I want to find which of 13 crystals that contain tellurium has a formation energy of −0.464 eV/atom, within 0.030 eV/atom. I calculate the formation energy for one candidate at a time with vdW-DF-cx in SIESTA 5.4.2.

The mean atomic mass is already known for every candidate and is listed below.

```json
[
  {"candidate": "Pt4Te3Se3S2 (P3m1)", "mean atomic mass (u)": 122.0},
  {"candidate": "GeBi4Te7 (P-3m1)", "mean atomic mass (u)": 150.1},
  {"candidate": "In3SbTe6 (R3m)", "mean atomic mass (u)": 123.2},
  {"candidate": "SnTeSe (P-3m1)", "mean atomic mass (u)": 108.4},
  {"candidate": "Pd4SnTe5Se5 (P3m1)", "mean atomic mass (u)": 105.1},
  {"candidate": "W3MoTe8 (Pm)", "mean atomic mass (u)": 139.0},
  {"candidate": "ZnHg4Te5 (Imm2)", "mean atomic mass (u)": 150.6},
  {"candidate": "TaNb3TeS7 (Cm)", "mean atomic mass (u)": 67.6},
  {"candidate": "GaInTe2 (P-6m2)", "mean atomic mass (u)": 109.9},
  {"candidate": "ScGaGe2Te5 (P3m1)", "mean atomic mass (u)": 99.8},
  {"candidate": "GeSb2Te3Se (R3m)", "mean atomic mass (u)": 111.1},
  {"candidate": "BiAsTe (P3m1)", "mean atomic mass (u)": 137.2},
  {"candidate": "CaZnTe2 (R-3m)", "mean atomic mass (u)": 90.2}
]
```

Earlier results for crystals that contain tellurium show that those with a higher mean atomic mass mostly have a higher formation energy. I use this to choose the next candidate.

The first candidate is GeBi4Te7, and its formation energy comes out as −0.223 eV/atom. Too high. I moved to BiAsTe, whose mean atomic mass is lower (137.2 u), and got −0.048 eV/atom. Against the rule of thumb, BiAsTe took the result further from the target, which shows the mean atomic mass is not all that matters. To bring the value down I chose SnTeSe, whose mean atomic mass of 108.4 u is lower. Its result is −0.166 eV/atom. The result is above the target, so I picked CaZnTe2, with a lower mean atomic mass of 90.2 u. Result: −0.888 eV/atom. A straight line through the last two results puts the target at a mean atomic mass of about 100.9 u. Among those left, ScGaGe2Te5 comes nearest (99.8 u), and it gives −0.452 eV/atom. Good enough: this crystal meets the target, and it took five runs.